## Locating a target formation energy within crystals of space group C2/m

Among 12 crystals of space group C2/m, a crystal with a formation energy of -1.2358 eV/atom (tolerance 0.1000 eV/atom) is sought. Each candidate is calculated separately with r2SCAN in VASP.

For each candidate, the mean nearest-neighbour distance from earlier calculations is as follows.

| candidate | mean nearest-neighbour distance (Å) |
|---|---|
| LuScSi2O7 | 1.72 |
| Y4Hf2TiSnO14 | 2.08 |
| TiAl6W | 2.68 |
| NaLiPd6 | 2.71 |
| Ge3Te2Se | 2.88 |
| HfTa3C4 | 2.24 |
| Ti5VN6 | 2.09 |
| LaCN | 1.75 |
| La2ScAlO6 | 2.02 |
| MgZn3W4N8 | 2.14 |
| ScFeAu2O4 | 2.05 |
| Y2AlN3 | 2.17 |

Selection rule, valid for crystals of space group C2/m: a larger mean nearest-neighbour distance mostly indicates a higher formation energy, according to earlier results.

Starting with ScFeAu2O4, the calculation yields a formation energy of -1.7463 eV/atom. The value is too low. Y2AlN3, with its larger mean nearest-neighbour distance of 2.17 Å, is calculated next and yields -1.5275 eV/atom. The two most recent results, on a straight line, reach the target at a mean nearest-neighbour distance of approximately 2.33 Å. Calculated next: HfTa3C4 (2.24 Å), with -0.8652 eV/atom. Search terminated without result. From the results so far and the search rule, the sought crystal should have a mean nearest-neighbour distance between 2.17 Å and 2.24 Å. None of the untried candidates falls in this interval. Closest value obtained: -1.5275 eV/atom, for Y2AlN3.